Which strain along [100] under uniaxial stress brings the volume per atom of InCuSeS (Pmm2) to 23.467 Å³, within 0.010 Å³? Calculations with MACE-MPA-0, carried out in MACE, settle this. The available runs are limited to -2.25, -1.5, -0.75 and 0 %.

The first run, at 0 %, gives 23.599 Å³. At this stage the value is too high. Because stretching a crystal usually gives it more volume, the search moves to -1.5 %. The result is 23.461 Å³.

This value is close enough to the target of 23.467 Å³. No further run is needed. The exact target of 23.467 Å³ would lie at roughly -1.435 %, by interpolation between the runs.